Which biaxial strain in the (0001) plane gives SiC (P3m1) the minimum direct gap I want

To find the biaxial strain in the (0001) plane at which the minimum direct gap of SiC (P3m1) comes to 3.442 eV, give or take 0.005 eV, I did a series of r2SCAN runs in the unnamed plane-wave code. I used structures that had already been relaxed with PBEsol. The only settings available for runs are 0, +1.2, +2.4 and +3.6 %.

At 0 % the result is 3.537 eV.

Since the starting setting was already an extreme one and the result was too high, I could only move in one direction. The next run, with +1.2 %, gives 3.530 eV.

Still short of the target in the same direction. At +3.6 % the result is 3.440 eV.

This meets the target of 3.442 eV within the tolerance, and I stopped after three runs.